## Tuning the volume per atom of PbTe (rock salt) by biaxial strain in the (001) plane

For PbTe (rock salt), the volume per atom should reach 32.80 Å³, give or take 0.20 Å³. The setting varied is the biaxial strain in the (001) plane, and each run uses PBEsol in CP2K 2026.2. Runs are available only at the following settings: -3, -1.5, 0, +1.5 and +3 %.

The search starts at 0 %, which gives 34.82 Å³. The value so far is too high. Since stretching a crystal usually gives it more volume, the next setting to try is -1.5 %, and it gives 33.82 Å³.

A linear estimate from the last two runs points to about -3.0 %. The run is made at -3 %, the nearest available setting, and yields 32.83 Å³. This result is close enough to the target of 32.80 Å³, and the search stops after three runs.